The goal is the strain along [001] under uniaxial stress that brings the density of AlRu (CsCl type) to 7.905 g/cm³, within 0.007 g/cm³. We calculate with SevenNet-l3i5 in SevenNet. Runs exist only at the following settings: -2.4, -1.2, 0, +1.2 and +2.4 %.

Starting at -1.2 %, the calculation gives 7.869 g/cm³. The value so far is too low. Since stretching a crystal usually lowers its density, the search moves to -2.4 %, which gives 7.902 g/cm³. This lies within the tolerance, so the search stops.